Problem: find the pressure for which the density of states near the Fermi level of Zr2PbO3 (P-6m2) is 0.51 states/eV per atom, within 0.01 states/eV per atom. Method: calculations with PBE, carried out in Quantum ESPRESSO. These calculations use structures that had already been relaxed with PBEsol. Keep in mind that the crystal can be computed at 0, 3, 6 and 9 GPa only.

Starting at 0 GPa, we obtain 0.55 states/eV per atom. Next comes 6 GPa, which gives 0.49 states/eV per atom. It is chosen because the first run, made at the extreme setting, gave a value that was too high, so only settings on the opposite side are left to try.

The linear estimate from the last two runs is about 4.0 GPa. The closest setting we can use is 3 GPa, and there the result is 0.51 states/eV per atom. Since this value lies within the tolerance, no further run is needed.